### Looking through crystals that contain cobalt for a given minimum optical phonon frequency

We have 9 crystals that contain cobalt and want one whose minimum optical phonon frequency is 78.1 cm⁻¹, give or take 6.0 cm⁻¹. We calculate the minimum optical phonon frequency for one candidate after another with PBE in the unnamed plane-wave code.

From earlier calculations we already have the bulk modulus of each candidate, and we put them in a table.

| candidate | bulk modulus (GPa) |
|---|---|
| CoCO3 (R-3c) | 116 |
| CoCuSi4 (R-3m) | 135 |
| CoIrSiGe (P2_1) | 157 |
| Na2FeCoF6 (C2/m) | 57 |
| VCoSi (half-Heusler) | 193 |
| Al2CoRu (Heusler) | 191 |
| GaFe2Co (P4/mmm) | 178 |
| CoIrSi2 (P2_1) | 236 |
| TaCo3 (Cu3Au type) | 248 |

Among crystals that contain cobalt, a higher bulk modulus mostly goes with a higher minimum optical phonon frequency, judging by earlier results. That guides our choice here.

First up is TaCo3. It comes out at 165.8 cm⁻¹.

Since we're above the target, we try GaFe2Co, with its lower bulk modulus of 178 GPa. It gives 160.3 cm⁻¹.

That is too high, so we pick a crystal with a lower bulk modulus: CoCO3, at 116 GPa, which gives 161.4 cm⁻¹.

Here CoCO3 pulls us away from the target, contrary to what bulk modulus suggests. So bulk modulus is not all that matters, and we continue. Since we're above the target, we try Na2FeCoF6, with its lower bulk modulus of 57 GPa. It gives 75.5 cm⁻¹.

That matches what we want, so this crystal is our answer.